Using the unnamed code with PBE, the minimum optical phonon frequency is calculated for one candidate at a time, to find which of 12 crystals that contain gallium has a value of 90.81 cm⁻¹, within 3.00 cm⁻¹.

Earlier calculations give the volume per atom for every candidate, as shown in the following table.

```
candidate  structure  volume per atom (Å³)
GaCuS2          P3m1                19.470
GaInP2         P-4m2                23.549
GaSn       NiAs type                25.032
Sc4GaN5         R-3m                11.128
Ga2InAs3        Imm2                25.565
Ga5InN6         P3m1                12.442
GaInAs2          R3m                26.656
Al2GaSb3        Imm2                30.102
AlGaO3          C2/m                10.397
ZnGaCu2       P4/mmm                13.396
GaInO3           R-3                11.585
ScGaO3           R32                11.000
```

For crystals that contain gallium, previous calculations suggest that a larger volume per atom usually goes together with a smaller value of the minimum optical phonon frequency. The search made use of this trend.

AlGaO3 is calculated first, with a result of 122.32 cm⁻¹.

This is too high, so the next candidate has a larger volume per atom: GaCuS2, with 19.470 Å³. It gives 61.00 cm⁻¹.

A straight line through the two latest results points to a volume per atom near 15.059 Å³. The remaining candidate closest to this is ZnGaCu2 (13.396 Å³). The calculation yields 90.64 cm⁻¹.

The result is within the tolerance, which means this crystal is the answer, found after three runs.